# A crystal with a target band gap among crystals that contain magnesium

Here 13 crystals that contain magnesium are screened for a band gap of 0.85 eV, within 0.09 eV. The band gap of each candidate is computed separately with WC in SIESTA 5.4.2. The candidates are listed below together with their mean nearest-neighbour distance. Each value is taken from earlier calculations.

| candidate | structure | mean nearest-neighbour distance (Å) |
|---|---|---|
| MgPd | P4/mmm | 2.736 |
| MgHgTe2 | P-4m2 | 2.809 |
| MgScNO | P4/mmm | 2.193 |
| MgIn3Pt2 | R3m | 2.730 |
| MgSe | wurtzite | 2.589 |
| Mg4SiGe | P4/mmm | 2.758 |
| LiMg2Pd | Heusler | 2.790 |
| Mg2HgTe2Se | P3m1 | 2.726 |
| MgZr | CsCl type | 3.024 |
| Na4MgAu | I422 | 3.061 |
| MgSnO3 | R-3 | 2.065 |
| MgCdSe2 | P3m1 | 2.608 |
| MgH2 | Pnma | 1.993 |

For crystals that contain magnesium, earlier results link mean nearest-neighbour distance and band gap. Those with a larger mean nearest-neighbour distance mostly have a smaller band gap. This relation guides the choice.

1. The search starts with Na4MgAu, which gives 0.00 eV.
2. Since the result is too low, Mg4SiGe is chosen next for its smaller mean nearest-neighbour distance of 2.758 Å. It yields 0.25 eV.
3. Line through the last two results: mean nearest-neighbour distance ≈ 2.031 Å. Nearest candidate left is MgSnO3 at 2.065 Å. It gives 2.37 eV.
4. A straight line through the last two results puts the target at a mean nearest-neighbour distance of about 2.562 Å. Of the crystals left, MgSe comes nearest (2.589 Å) and gives 2.55 eV.
5. The result for MgSe runs against the expected trend. Thus the mean nearest-neighbour distance is not the only factor. Since the result is too high, MgIn3Pt2 is chosen next for its larger mean nearest-neighbour distance of 2.730 Å. It yields 0.00 eV.
6. A straight line through the last two points indicates a mean nearest-neighbour distance of about 2.683 Å, and Mg2HgTe2Se, whose mean nearest-neighbour distance of 2.726 Å is the nearest among the rest, returns 0.81 eV.

With this result, the target of 0.85 eV is met within the tolerance. The crystal sought has thus been found.